The question was at which biaxial strain in the (110) plane the strain normal to the plane of LiCl (rock salt) reached 0.91 %, within 0.20 %. We answered it with r2SCAN calculations in GPAW. The answer had to come from runs at -3, -1.5, +1.5 and +3 %. Those were the only settings allowed.

First we tried +3 %. That gave -1.42 %.

So far the result was too low. It is known that a crystal that is stretched in a plane usually gets thinner across it. That pointed to -1.5 % as the next setting. The run gave 0.86 %. That fell within the tolerance. No further run was needed.